For W4Se7S (P3m1), the biaxial strain in the (0001) plane is sought that gives a density of 9.579 g/cm³ to within 0.030 g/cm³. Each setting is evaluated with PET-OMAD-S+D3(BJ) in UPET. Runs can be carried out at -2, -1, 0, +1 and +2 %, and at no other settings.

At 0 %, the initial calculation yields 9.861 g/cm³.

It is known that stretching a crystal usually lowers its density. With the current value too high, the search therefore continues at +2 %, where the result is 9.569 g/cm³.

Since the target of 9.579 g/cm³ is met within the tolerance, the search stops here.

An interpolation between the calculated points places exactly 9.579 g/cm³ at about +1.93 %.